Finding a crystal with a set density among crystals of space group P6/mmm

Goal: find, among 13 crystals of space group P6/mmm, a crystal whose density is 2.80 g/cm³ give or take 0.30 g/cm³. Method: PBEsol, code: unnamed code, one crystal per run. The table below lists the mean atomic mass of each candidate, which is already known.

```json
[
  {"candidate": "CoBr", "mean atomic mass (u)": 69.4},
  {"candidate": "In", "mean atomic mass (u)": 114.8},
  {"candidate": "YCo5", "mean atomic mass (u)": 63.9},
  {"candidate": "WO3", "mean atomic mass (u)": 58.0},
  {"candidate": "Hg", "mean atomic mass (u)": 200.6},
  {"candidate": "Cu", "mean atomic mass (u)": 63.5},
  {"candidate": "Ru", "mean atomic mass (u)": 101.1},
  {"candidate": "HfB2", "mean atomic mass (u)": 66.7},
  {"candidate": "Fe", "mean atomic mass (u)": 55.8},
  {"candidate": "Al", "mean atomic mass (u)": 27.0},
  {"candidate": "Co", "mean atomic mass (u)": 58.9},
  {"candidate": "Bi", "mean atomic mass (u)": 209.0},
  {"candidate": "CaNi5", "mean atomic mass (u)": 55.6}
]
```

To pick candidates we lean on earlier results for crystals of space group P6/mmm: those with a higher mean atomic mass mostly have a higher density.

We begin with Fe and obtain 7.86 g/cm³. Above target, so we go to Al, whose mean atomic mass is lower at 27.0 u. Result: 2.66 g/cm³. This is close enough to the target of 2.80 g/cm³, and the search ends with this crystal after two runs.